The question was at which share of P replaced by Sb the lattice parameter a of Na3P (I4/mmm) reached 4.8864 Å, within 0.0200 Å. We answered it with PET-MAD-S 1.6 calculations in UPET 0.3.1. We could run the calculations at 0, 33.3, 66.7 and 100 % and at no other settings.

First we tried 100 %. That gave 5.2582 Å. The first run had used the setting at one end of the range. Its result was too high. Only settings on one side were left. The next was 33.3 %. It gave 5.0283 Å.

That moved toward the target, but too little. We went further, to 0 %. It gave 4.8791 Å. That fell within the tolerance. No further run was needed.

The runs were as follows, in order.

```
share replaced (%)   a (Å)
100                 5.2582
33.3                5.0283
0                   4.8791
```